Tuning the band gap of Cd6HgPbSe8 (Pm) by biaxial strain in the (001) plane

It is to be determined at which biaxial strain in the (001) plane the band gap of Cd6HgPbSe8 (Pm) reaches 0.30 eV, within 0.01 eV. This is answered by calculations with LDA in SIESTA. Calculations can be performed only at 0, +0.5, +1 and +1.5 %.

The first run is made at 0 % and gives 0.34 eV. The first run was made at the extreme setting of the range, and the value obtained there was too high. Only settings on one side remain, so +1 % is run next. It gives 0.25 eV. The last two runs are joined by a straight line, which meets the target at roughly +0.44 %. A run at +0.5 %, the nearest available setting, yields 0.30 eV. This is within the tolerance around the target of 0.30 eV, and the search is ended after three runs.

For reference, all runs are tabulated below in order of execution.

```
strain (%)  band gap (eV)
0                    0.34
1                    0.25
0.5                  0.30
```